**Picking from crystals of space group I4/mmm that contain rhodium the crystal closest to a target bulk modulus**

Target: a bulk modulus of 288.49 GPa, give or take 5.00 GPa. Candidates: 9 crystals of space group I4/mmm that contain rhodium. Method: PBEsol in the unnamed code, one crystal per run. From earlier calculations, the formation energy of each candidate is already known:

\begin{tabular}{lr}
\hline
candidate & formation energy (eV/atom) \\
\hline
NiAgRh2 & 0.2920 \\
VRh8 & -0.1785 \\
Cu2PtRh & 0.0309 \\
PtRhIr2 & 0.0425 \\
Ta2CuRh & -0.1587 \\
Pt5Rh3 & -0.0109 \\
Mg2CoNi4RhC2 & -0.1820 \\
PtRhRu2 & 0.0457 \\
Al4Co2RhRu & -0.7510 \\
\hline
\end{tabular}

Earlier results on crystals of space group I4/mmm that contain rhodium link the two properties. Where the formation energy is higher, the bulk modulus is mostly higher as well, and this guides which candidate to try.

1. PtRhIr2 first. Its bulk modulus is 339.50 GPa.
2. The result is above the target, so we move to a lower formation energy. VRh8 has -0.1785 eV/atom and gives 289.31 GPa.

That fits, so the search stops with this crystal after two runs.